The goal is a density of 5.66 g/cm³, within 0.08 g/cm³, for CaZn2BiAs (P3m1), and the setting we vary is the share of Bi replaced by P. All runs use PET-OMat-S in UPET 0.3.1. The calculations can only be carried out at 0, 33.3, 66.7 and 100 %, so the answer has to come from among these settings.

Starting from 0 %, the result is 6.09 g/cm³. The first run used the setting at the very end of the range, and its result came out too high. That leaves only the settings on one side of it, so the next run used 66.7 %, which gave 5.11 g/cm³. A linear estimate based on the last two runs suggests about 29 %, so the next run is at 33.3 %, which comes out at 5.64 g/cm³. This meets the tolerance, and the search is finished.